### Screening crystals of four elements for a target effective hole mass

This section describes a search among 12 crystals of four elements for one whose effective hole mass equals 3.5 mₑ, within 0.1 mₑ. Each candidate is calculated individually with mBJ in VASP 6.6.1. The crystal structures used in these calculations had previously been relaxed with r2SCAN.

Earlier calculations provide the minimum direct gap for every candidate, as summarised in the following table.

```json
[
  {"candidate": "YGe3H3O6 (R3m)", "minimum direct gap (eV)": 3.15},
  {"candidate": "LaSc5Al2O12 (Cm)", "minimum direct gap (eV)": 5.05},
  {"candidate": "LuAlSi2O7 (C2/c)", "minimum direct gap (eV)": 6.21},
  {"candidate": "CaHfAl2O6 (I-42m)", "minimum direct gap (eV)": 4.74},
  {"candidate": "Cs2AgBiCl6 (Fm-3m)", "minimum direct gap (eV)": 3.50},
  {"candidate": "KScAg4O4 (I-4m2)", "minimum direct gap (eV)": 1.95},
  {"candidate": "ScTaPb2O6 (C2/m)", "minimum direct gap (eV)": 3.51},
  {"candidate": "ZnGe2SnO7 (C2)", "minimum direct gap (eV)": 4.20},
  {"candidate": "Zn3HgSeS3 (R3m)", "minimum direct gap (eV)": 2.24},
  {"candidate": "Sr3HfTi2O9 (P-3m1)", "minimum direct gap (eV)": 3.48},
  {"candidate": "AlInAg2Te4 (I-4)", "minimum direct gap (eV)": 1.39},
  {"candidate": "Sc3Al2InN6 (Amm2)", "minimum direct gap (eV)": 2.56}
]
```

Previous calculations on crystals of four elements show a tendency for the effective hole mass to be larger when the minimum direct gap is larger. This tendency informs the choice of the next candidate.

The first candidate is KScAg4O4, whose effective hole mass comes out as 2.1 mₑ.

This is too low, so a crystal with a larger minimum direct gap is chosen next: Cs2AgBiCl6, with a minimum direct gap of 3.50 eV. It gives 0.5 mₑ.

For Cs2AgBiCl6, the value departs from the target rather than approaching it. This indicates that other factors besides the minimum direct gap play a role. The search goes on. As the result is too low, a candidate with a larger minimum direct gap is taken next. For LuAlSi2O7 (6.21 eV), the calculation gives 3.5 mₑ.

With this result the search is complete after three runs. The crystal matches 3.5 mₑ within the tolerance.